Target formation energy: -0.5245 eV/atom, within 0.0500 eV/atom. Candidates: 8 crystals of space group R3. Calculated one by one, PBE, the unnamed code. Earlier calculations give the volume per atom of each candidate. They are listed below.

\begin{tabular}{lr}
\hline
candidate & volume per atom (Å³) \\
\hline
HfTiGaCuO6 & 11.043 \\
YGa3O6 & 11.077 \\
CoSbO3 & 12.143 \\
MgZnGe2O6 & 10.215 \\
Al3GaIn4Se12 & 23.867 \\
YIn3O6 & 13.646 \\
ZnCdGe2O6 & 11.769 \\
YAl3O6 & 9.887 \\
\hline
\end{tabular}

We pick using a trend seen before in crystals of space group R3. Those with a larger volume per atom mostly have a higher formation energy. The trend is not assumed beyond crystals of space group R3. Run 1 is HfTiGaCuO6. Its formation energy comes out at -2.3085 eV/atom. Under target, so larger volume per atom next. Candidate YIn3O6, volume per atom 13.646 Å³. Result: -2.0131 eV/atom. Too low a result points to a larger volume per atom, and Al3GaIn4Se12, at 23.867 Å³, is calculated next, yielding -0.5535 eV/atom. That matches the target of -0.5245 eV/atom. This is the crystal we looked for.